Tuning the ionisation energy of GeSnSb4Te8 (single layer) by biaxial strain in its plane

Target: ionisation energy of GeSnSb4Te8 (single layer) equal to 4.691 eV, tolerance 0.010 eV. Variable: biaxial strain in its plane. Method: PBEsol. Program: GPAW 26.7.0. Runs are available only at the following settings: 0, +1, +2 and +4 %.

The first run is made at 0 % and gives 4.663 eV. First run: boundary setting, value too low. Consequently only one direction is open. The next run, with +2 %, returns 4.803 eV. A setting between 0 % and +2 % is required, so the next run is at +1 %. The value obtained is 4.733 eV. No available setting meets the tolerance. The target of 4.691 eV falls between the results for 0 % and +1 %, which are adjacent settings. Closest result: 4.663 eV, with 0 %. A straight line between the two results gives the target at approximately +0.4 %.